**Finding the strain along [0001] under uniaxial stress that gives Si4Ge (R3m) the wanted mean nearest-neighbour distance**

The question for this entry: at which strain along [0001] under uniaxial stress does the mean nearest-neighbour distance of Si4Ge (R3m) reach 2.378 Å, within 0.001 Å? We answer it with PBEsol calculations in VASP. Only 0, +1, +2 and +3 % are available as settings for a run.

We start at 0 % and get 2.360 Å.

The value so far is too low. Since stretching a crystal usually moves its atoms apart, the next setting to try is +1 %, which gives 2.369 Å.

A straight line through the last two runs reaches the target at about +2.0 %. The nearest setting we can use is +2 %, and it gives 2.374 Å.

From the last two runs, a straight line predicts the target at roughly +2.8 %. The nearest setting on offer is +3 %. It yields 2.378 Å.

That is close enough to 2.378 Å to count, so the search ends after four runs.